To find which of 8 sheets that contain tellurium had an electron affinity of 3.775 eV (tolerance 0.020 eV), I calculated the electron affinity candidate by candidate using VASP 6.6.1 with HSE03. All structures had been relaxed with PBE+D3(BJ) first, and the calculations here were done on those.

Earlier calculations had given the band gap for every candidate, listed below.

```
candidate                  form  band gap (eV)
Bi3SbTe6           single layer           1.21
BiSbTe3                2 layers           0.62
BiSb7Te12          single layer           0.98
Sb2Te3             single layer           1.06
MnBi2Te4           single layer           1.32
InTe       parallel, Te over Te           1.70
MnBiSbTe4              2 layers           0.64
Bi2Te3                 2 layers           0.77
```

I relied on a trend seen in earlier results for sheets that contain tellurium: a larger band gap mostly came with a smaller electron affinity.

I started with BiSb7Te12, which gave 4.104 eV. Too high, so I moved to a larger band gap and tried MnBi2Te4, whose band gap is 1.32 eV. The result was 3.827 eV. That was too high, so I took a crystal with a larger band gap next: InTe, with a band gap of 1.70 eV. It gave 3.783 eV. That was within the tolerance of the target, so this crystal was the one I was looking for.